Adjusting strain along [0001] under uniaxial stress to reach a chosen volume per atom in TiCrSiC (R3m)

Goal for TiCrSiC (R3m): find the strain along [0001] under uniaxial stress that gives a volume per atom of 11.76 Å³, to within 0.01 Å³. Runs are done in VASP at the r2SCAN level. Calculations are limited to -4.5, -3, -1.5 and 0 %.

First run at 0 %: 11.85 Å³.

Stretching a crystal usually gives it more volume. With the value too high, that points to -3 % as the next setting. Result: 11.76 Å³.

Target reached, and the search ends after two runs.